At which pressure does the volume per atom of GaAlP2 (P3m1) reach 20.16 Å³, within 0.02 Å³? This is answered with PBEsol calculations in VASP. The available settings are limited to 0, 0.5, 1 and 2 GPa.

Run 1 at 0 GPa yields 20.29 Å³. Current result: too high. Because pressure lowers the volume per atom, the search moves to 0.5 GPa. Result: 20.17 Å³. The result lies within tolerance. Total: two runs.